We want a crystal with a volume per atom of 26.73 Å³, within 0.80 Å³, from a list of 12 crystals that contain tellurium. Method: MACE-MPA-0, program: MACE, one candidate per run.

We already have the mean atomic mass for all candidates, listed here:

```
candidate           mean atomic mass (u)
MgCdTe2 (R3m)                      97.98
SnSb2Te2S2 (I-4m2)                 97.36
MgPb2TeSe2 (Imm2)                 120.71
SrLaAgTeO6 (F-43m)                 55.80
Ba2CdTeS6 (I4/m)                   70.70
Cr2Te3 (R-3)                       97.36
HfSn3Te8 (R-3m)                   129.62
BaTe2O6 (Cmcm)                     54.28
AgTe (Pnma)                       117.73
MgZn3TeS3 (Amm2)                   55.53
Sn3Te2Se (C2/m)                   115.05
Cd4Te2SeS (Pm)                    101.98
```

Earlier work on crystals that contain tellurium suggests a rule of thumb: where the mean atomic mass is higher, the volume per atom is mostly larger too. We follow it here.

1. Run 1 is AgTe, and the volume per atom comes out as 27.59 Å³.
2. Since the value exceeds the target, the next candidate is Cd4Te2SeS, whose mean atomic mass is lower at 101.98 u. Its result is 32.12 Å³.
3. Not what the rule of thumb predicted: Cd4Te2SeS is further off. Mean atomic mass isn't everything here. On to the next. Since the value exceeds the target, the next candidate is Ba2CdTeS6, whose mean atomic mass is lower at 70.70 u. Its result is 27.12 Å³.

This one fits 26.73 Å³ within the tolerance, so the search ends here after three runs.